### Target surface energy within films that contain magnesium

Goal: find which of 11 films that contain magnesium has a surface energy of 0.998 J/m², within 0.030 J/m². The surface energy is calculated for one candidate at a time with SevenNet-l3i5 in SevenNet.

Each candidate and its mean nearest-neighbour distance, computed earlier:

```json
[
  {"candidate": "Mg3SeO2(11-20)", "crystal structure": "P-3m1", "film": "5.0 Å", "mean nearest-neighbour distance (Å)": 2.188},
  {"candidate": "MgNb2O6(100)", "crystal structure": "P-42_1m", "film": "9.5 Å", "mean nearest-neighbour distance (Å)": 1.897},
  {"candidate": "MgCdS2(110)", "crystal structure": "P4/mmm", "film": "15.9 Å", "mean nearest-neighbour distance (Å)": 2.642},
  {"candidate": "Mg3Te2S(11-20)", "crystal structure": "P3m1", "film": "8.7 Å", "mean nearest-neighbour distance (Å)": 2.585},
  {"candidate": "MgTi2O5(001)", "crystal structure": "Cmcm", "film": "10.1 Å", "mean nearest-neighbour distance (Å)": 1.855},
  {"candidate": "MgZn3O4(11-20)", "crystal structure": "R3m", "film": "6.5 Å", "mean nearest-neighbour distance (Å)": 1.928},
  {"candidate": "Mg2TeS(010)", "crystal structure": "Cm", "film": "4.3 Å", "mean nearest-neighbour distance (Å)": 2.476},
  {"candidate": "Mg2SeS(110)", "crystal structure": "P4/mmm", "film": "13.3 Å", "mean nearest-neighbour distance (Å)": 2.616},
  {"candidate": "Mg3ZnO4(110)", "crystal structure": "P4/mmm", "film": "10.6 Å", "mean nearest-neighbour distance (Å)": 2.120},
  {"candidate": "Mg2ZnSnO4(110)", "crystal structure": "I4mm", "film": "8.7 Å", "mean nearest-neighbour distance (Å)": 2.021},
  {"candidate": "MgZn2CdTe4(010)", "crystal structure": "Cm", "film": "9.0 Å", "mean nearest-neighbour distance (Å)": 2.678}
]
```

The choice follows earlier results for films that contain magnesium: those with a larger mean nearest-neighbour distance mostly have a lower surface energy.

First candidate: Mg3Te2S(11-20), with a surface energy of 0.269 J/m².

Since the value is too low, MgZn3O4(11-20) is tried next for its smaller mean nearest-neighbour distance of 1.928 Å. It gives 0.982 J/m².

Close enough to 0.998 J/m², so this crystal is the one looked for.